Target: shear modulus equal to 97.3 GPa within 3.0 GPa, among 10 crystals that contain oxygen. Method PBE, code GPAW, one candidate per run. Known formation energies from earlier calculations, per candidate:

| candidate | structure | formation energy (eV/atom) |
|---|---|---|
| Mg3ZnO4 | P4/mmm | -2.3351 |
| BaSrMgWO6 | F-43m | -2.7202 |
| Ba2ZrPbO6 | P4/mmm | -2.4748 |
| TiO2 | rutile | -2.9965 |
| Ca2WSeO8 | I-4 | -2.1290 |
| Sr2TiPbO6 | P4mm | -2.3550 |
| YAlO3 | cubic perovskite | -3.1494 |
| Na2TaNbO6 | P4/mmm | -2.5591 |
| Sr2TiSnO6 | Fm-3m | -2.6461 |
| Zr3GeO8 | Cmmm | -2.9054 |

For crystals that contain oxygen, previous results show a trend: higher formation energy, mostly lower shear modulus. The choice of candidates follows it.

First candidate: Ba2ZrPbO6, with a shear modulus of 75.9 GPa. Below target, so the next candidate has a lower formation energy: BaSrMgWO6 at -2.7202 eV/atom. It gives 76.7 GPa. Since the value is too low, a lower formation energy is needed. Zr3GeO8, with -2.9054 eV/atom, gives 99.4 GPa. That is close enough to 97.3 GPa to be within the tolerance, so this crystal is the one sought.